It was to be determined which of 11 crystals that contain aluminium has a mean nearest-neighbour distance of 2.55 Å within 0.04 Å. Candidates were calculated one after the other using SevenNet at the SevenNet-l3i5 level. The mean atomic mass was available for every candidate in advance and is tabulated below.

| candidate | structure | mean atomic mass (u) |
|---|---|---|
| NaAlSiO4 | P6_3 | 20 |
| MnAlGe | P4/nmm | 52 |
| Al2O3 | R-3 | 20 |
| NaAlO2 | R-3m | 20 |
| AlB3P4 | P-43m | 23 |
| AlInCu2Te4 | I-4 | 97 |
| Al6WMo | P4/mmm | 55 |
| Al3NiIrRu | P4mm | 72 |
| NbAlW2 | Heusler | 122 |
| AlBO3 | R-3c | 17 |
| Ba2TaAlO6 | P4/mmm | 58 |

The selection is guided by earlier results for crystals that contain aluminium, in which a higher mean atomic mass mostly went with a larger mean nearest-neighbour distance.

The search was started with NaAlSiO4. Its mean nearest-neighbour distance was found to be 1.76 Å. The value falls short of the target. Accordingly, AlInCu2Te4, whose mean atomic mass is higher at 97 u, was calculated next and yielded 2.64 Å. The value exceeds the target. Accordingly, Al3NiIrRu, whose mean atomic mass is lower at 72 u, was calculated next and yielded 2.56 Å. This crystal is therefore the one that was sought, and the search is ended.